### SiO2 (P3_221): finding the biaxial strain in the (0001) plane that gives a target density

The question addressed by these PBEsol calculations in VASP 6.6.1 is at which biaxial strain in the (0001) plane the density of SiO2 (P3_221) equals 2.46 g/cm³, within a tolerance of 0.01 g/cm³. Only the settings 0, +1.2, +2.4 and +3.6 % were available for the runs.

A first calculation at 0 % returns 2.58 g/cm³. At this point the result is too high. It is known that stretching a crystal usually lowers its density. This points the search toward +1.2 %, where the value is 2.52 g/cm³. A straight line through the last two runs reaches the target at about +2.4 %. The nearest available setting is +2.4 %, which gives 2.47 g/cm³. That value is close enough to the target of 2.46 g/cm³, and no further runs are needed.

The table below lists all runs described above, in the order in which they were made.

| strain (%) | density (g/cm³) |
|---|---|
| 0 | 2.58 |
| 1.2 | 2.52 |
| 2.4 | 2.47 |